Matching a target shear modulus within crystals of space group Imma

Which of 12 crystals of space group Imma has a shear modulus of 34 GPa, within 4 GPa? Shear modulus is calculated one candidate at a time with PET-OMAD-S in UPET.

The table gives the volume per atom of each candidate, taken from earlier calculations.

| candidate | volume per atom (Å³) |
|---|---|
| Ge2SnN4 | 11.03 |
| ZrSnS4 | 22.93 |
| Zr2HfTiN4 | 11.15 |
| HfSnS4 | 22.67 |
| Hf4SiC | 18.68 |
| Mg3ZnTeSe3 | 21.27 |
| Pb4Se3S | 27.77 |
| Tl2BrCl | 33.45 |
| AlGaH6 | 12.08 |
| LuAlSn | 21.88 |
| TiSnS4 | 21.05 |
| K2Li2TeS | 25.33 |

In earlier results for crystals of space group Imma, the shear modulus is mostly lower when the volume per atom is larger. This is used to pick candidates.

The first candidate, Pb4Se3S, gives 22 GPa. That is too low, so the next candidate has a smaller volume per atom: K2Li2TeS, with 25.33 Å³. It gives 14 GPa. The result for K2Li2TeS goes the wrong way. Volume per atom does not decide everything. Search goes on. Since the value is too low, a crystal with a smaller volume per atom is chosen next. This is HfSnS4, with 22.67 Å³, and it gives 29 GPa. Linear estimate from the last two results: volume per atom about 21.78 Å³. Closest remaining is LuAlSn, at 21.88 Å³, giving 23 GPa. Against the rule of thumb, LuAlSn lies further from the target. Volume per atom is not the whole story. Continuing. With the result too low, TiSnS4 is selected for its smaller volume per atom (21.05 Å³). Its calculated value is 26 GPa. The value lies below the target, and a candidate with a smaller volume per atom is taken: Hf4SiC (18.68 Å³), which gives 35 GPa. This crystal lies within tolerance of the target, and the search is complete.